**Among films that contain aluminium, a crystal with the right minimum direct gap**

Calculations with r2SCAN in VASP 6.6.1, one candidate at a time, are used to find which of 12 films that contain aluminium has a minimum direct gap of 4.297 eV, allowing 0.100 eV.

Previous calculations supply the starting point here, namely the mean nearest-neighbour distance of each candidate:

```
candidate         crystal structure    film  mean nearest-neighbour distance (Å)
AlGaS3(001)                    C2/m  20.3 Å                                2.270
Sc3Al2N5(100)                  C2/m  13.2 Å                                2.031
AlGaIn3P5(11-20)                R3m   8.1 Å                                2.412
Al2InSb2As(010)                  Cm   4.4 Å                                2.519
AlGa2InP4(010)                   Cm   7.8 Å                                2.348
AlInTl2Se4(100)               I-42m   8.0 Å                                2.653
Al2O3(11-20)                    R3m  10.6 Å                                1.802
YAlO3(11-20)                   R-3c   8.0 Å                                1.927
AlTlAsP(11-20)                 P3m1  10.3 Å                                2.450
LaScAl2O6(100)                 Imm2   8.0 Å                                1.944
AlInSbP(11-20)                  R3m   8.6 Å                                2.467
ScAl3N4(11-20)                 P3m1   6.4 Å                                1.851
```

The choice is guided by a trend seen in earlier results for films that contain aluminium: those with a larger mean nearest-neighbour distance mostly have a smaller minimum direct gap. The calculation begins with LaScAl2O6(100) and returns 3.660 eV. The result falls short, which calls for a crystal with a smaller mean nearest-neighbour distance. The choice falls on Al2O3(11-20), at 1.802 Å, and the calculation gives 4.280 eV. This result is close enough to the target of 4.297 eV, which makes this crystal the one sought.